Finding the pressure that gives Na (bcc) a chosen Fermi velocity

What pressure brings the Fermi velocity of Na (bcc) to 11.522 ×10⁵ m/s? We accept anything within 0.050 ×10⁵ m/s and find it with PBE calculations in Quantum ESPRESSO 7.5. Keep in mind that runs are possible only at 0, 2, 4 and 6 GPa, and at no other setting.

A first run at 0 GPa gives 10.736 ×10⁵ m/s. Starting at the edge of the available settings gave a value below what we want. Nothing lies past that edge, so the search can only continue inward, with 4 GPa. That run gives 11.489 ×10⁵ m/s. Close enough, so no further runs are needed.